Goal for ZrTi3Si2Ge2 (Pm): find the pressure at which its change in volume per atom reaches −2.604 %, within 0.300 %. We calculate this with PBE in CP2K. The available settings are limited to 4, 8, 12 and 16 GPa, and the answer must be sought among these.

Starting point 12 GPa, result −7.399 %. That is too low, and one run doesn't show which way to go, so we tried 8 GPa next. It gives −5.239 %. From a straight line through the two latest results, the target should be near 3.1 GPa. At 4 GPa, the closest option, the result is −2.801 %. That is within the tolerance, so the search stops here after three runs.

For the record, every run described so far is listed below in the order it was done.

```
pressure (GPa)	change in volume (%)
12	-7.399
8	-5.239
4	-2.801
```